Screening of crystals of three elements for a target band gap

A band gap of 3.8 eV, to within 0.2 eV, is sought among 11 crystals of three elements. One candidate at a time is calculated with HSE06 in VASP 6.6.1. The calculations were performed on structures previously relaxed at the PBE level. The following table gives the mean atomic mass, already known, for every candidate.

| candidate | structure | mean atomic mass (u) |
|---|---|---|
| Mg5Te2S3 | I-4m2 | 47 |
| Al3BiO6 | R3 | 39 |
| In3SbP2 | P3m1 | 88 |
| ScAlO3 | Cm | 24 |
| RbMnF3 | cubic perovskite | 39 |
| Sr2H3I | P-3m1 | 51 |
| K2AgSb | Cmcm | 77 |
| SiSnS4 | I-4 | 46 |
| YPtSb | half-Heusler | 135 |
| Ga3AsP2 | I-4m2 | 58 |
| BeSiN2 | I-42d | 16 |

Among crystals of three elements, those with a higher mean atomic mass have mostly been found to have a smaller band gap. The choice is guided accordingly.

The first candidate is BeSiN2, and its band gap comes out as 4.8 eV. As the value lies above the target, Al3BiO6 is selected, having a higher mean atomic mass of 39 u. It gives 3.9 eV. The target, 3.8 eV, is met by this crystal, which is therefore the one sought.